### A screen of crystals that contain zinc for a chosen minimum direct gap

Among 9 crystals that contain zinc, we look for a minimum direct gap of 0.463 eV within 0.100 eV. Candidates are run one after another with PBE+U in VASP 6.6.1. Before these calculations, the crystal structures were relaxed with r2SCAN. Known values of mean atomic mass for all candidates:

| candidate | mean atomic mass (u) |
|---|---|
| MgZnO2 (I4_1/amd) | 30.4 |
| Zn3Cd2HgS6 (P3m1) | 67.8 |
| ZnGa2Se4 (I-4) | 74.4 |
| Zn5Te2Se3 (Imm2) | 81.9 |
| Zn2Cd3Se2S3 (R3m) | 72.2 |
| Mg3Zn2O5 (C2/m) | 28.4 |
| ZnHgS2 (P6_3mc) | 82.5 |
| Zn3Be2HgS6 (P3m1) | 50.6 |
| Mg2Zn3HgS6 (P3m1) | 53.1 |

The choice is guided by earlier results for crystals that contain zinc: where the mean atomic mass is higher, the minimum direct gap is mostly smaller.

A first run on Mg2Zn3HgS6 yields 1.181 eV.

Too high. Moving to a higher mean atomic mass, we try Zn3Cd2HgS6 (67.8 u) and get 0.956 eV.

Above target, so we choose a higher mean atomic mass. Zn5Te2Se3 (81.9 u) gives 1.108 eV.

The rule of thumb fails for Zn5Te2Se3, whose result moved away from the target. Mean atomic mass is not everything, so we keep going. With the result too high, we turn to ZnHgS2, which has a higher mean atomic mass (82.5 u). Result: 0.525 eV.

This crystal is the one sought, so the search ends after four runs.